In search of the right biaxial strain in the (001) plane: the volume per atom of ZnCdSeS (Pmm2)

Calculations with Stillinger-Weber, performed in LAMMPS, are used to locate the biaxial strain in the (001) plane at which ZnCdSeS (Pmm2) has a volume per atom of 23.317 Å³, within 0.040 Å³. Within this study, a crystal can be computed at -1.6, -0.8, 0, +0.8 and +1.6 % only.

An initial run is made at 0 %, and it gives 23.750 Å³.

It is well established that stretching a crystal usually gives it more volume. As the current result was too high, the setting -1.6 % was the sensible next choice, and it returned 23.337 Å³. That is close enough to the target of 23.317 Å³, so the search stops after two runs.